For BaSi2 (CdI2 type), the question is which strain along [0001] under uniaxial stress gives a density of 4.265 g/cm³, within 0.007 g/cm³. Calculations with HSE06, run in the unnamed code, are used to answer it. Calculations are available only at the following settings: -2.4, -1.2, 0, +1.2 and +2.4 %.

At 0 %, the starting point, the result is 4.217 g/cm³. Because stretching a crystal usually lowers its density, a result that is too low tells us which side to search on. The next run uses -2.4 % and gives 4.286 g/cm³.

From the last two runs, a linear estimate places the target at roughly -1.7 %. The next run is at -1.2 %, the closest available setting, and yields 4.251 g/cm³. The search ends without a match. Settings -2.4 % and -1.2 % sit next to each other and their results enclose 4.265 g/cm³, yet both fall outside the tolerance. The best available choice is -1.2 %, giving 4.251 g/cm³, and a straight line between the two results would reach the target near -1.7 %.